PBEsol calculations in GPAW are used to find the biaxial strain in the (001) plane at which NiRu3 (Pmm2) has a density of 11.95 g/cm³, to within 0.02 g/cm³. Only the settings -1.5, -0.75, 0, +0.75 and +1.5 % are open for runs.

First run at 0 %: 11.85 g/cm³. So far the result is too low. Because stretching a crystal usually lowers its density, the search moves to −1.5 %. The result there is 12.06 g/cm³. From a linear estimate, the target lies at about −0.71 %. Running the nearest setting, −0.75 %: 11.96 g/cm³. That lies close enough to the target of 11.95 g/cm³, and the search stops here after three runs.